The target is a lattice parameter a of 5.9009 Å for SiGe (zinc blende), within 0.0300 Å. We calculate with PBE in Quantum ESPRESSO 7.5 to locate the share of Si replaced by Sn that gives it. Runs are available at 0, 25, 50, 75 and 100 % and at no other setting.

We start at 25 % and obtain 5.7500 Å. This is too low, and one run does not show which way to go, so we try 0 % next. It gives 5.6008 Å. The last two runs define a straight line that hits the target at about 50 %. We calculate at the nearest available setting, 50 %, which gives 5.9032 Å. This falls inside the tolerance, and no further run is needed.